The task is to find the biaxial strain in the (001) plane that brings the mean nearest-neighbour distance of AlCuAsBr (I2_12_12_1) to 2.3954 Å within 0.0010 Å. To this end, calculations were performed with PBE in Quantum ESPRESSO. Only the settings -1.6, -0.8, 0, +0.8 and +1.6 % are open to calculation in the present work.

The initial run was made at 0 % and produced 2.3885 Å.

The value obtained so far is too low. Since stretching a crystal usually moves its atoms apart, the next run was made at +0.8 %, which gives 2.3953 Å. This lies within the tolerance of the target, and the search is concluded after two runs.